Among 15 crystals that contain iron, one with a density of states near the Fermi level of 0.79 states/eV per atom, within 0.02 states/eV per atom, is sought. Candidates are calculated one at a time with PBEsol in VASP.

For each candidate, the mean nearest-neighbour distance is known from earlier calculations:

| candidate | structure | mean nearest-neighbour distance (Å) |
|---|---|---|
| MnFeNi6 | Fm-3m | 2.475 |
| FeCo2Ni3 | C2/m | 2.443 |
| CaFeAsF | P4/nmm | 2.309 |
| Zr2FePt3 | R-3m | 2.677 |
| Sr2Fe2S2OF2 | I4/mmm | 2.305 |
| FeCoNi2 | I-4m2 | 2.454 |
| GaFe2BiO6 | R3 | 1.966 |
| Fe2RuPb | Heusler | 2.658 |
| AlFeMo | I4mm | 2.483 |
| BaNbFe2O6 | R3 | 2.021 |
| FeNiB2 | Pmc2_1 | 1.950 |
| Fe2Ni4PdPt | Amm2 | 2.480 |
| MnGaFeCo | F-43m | 2.435 |
| CrFeIr4Ge2 | R-3m | 2.512 |
| Fe3Ni3Pt2 | P4mm | 2.537 |

Among crystals that contain iron, a larger mean nearest-neighbour distance mostly goes with a higher density of states near the Fermi level, according to earlier results. The search uses this.

Calculated first, GaFe2BiO6 gives 0.50 states/eV per atom. That is too low, so a crystal with a larger mean nearest-neighbour distance comes next: Sr2Fe2S2OF2, with 2.305 Å. It gives 0.52 states/eV per atom. The value is too low, so Fe3Ni3Pt2 is tried next for its larger mean nearest-neighbour distance of 2.537 Å. It gives 0.89 states/eV per atom. The last two results, joined by a straight line, suggest a mean nearest-neighbour distance of about 2.474 Å. Among the rest, MnFeNi6 (2.475 Å) is nearest. It gives 0.79 states/eV per atom. This crystal is the one looked for, found after four runs.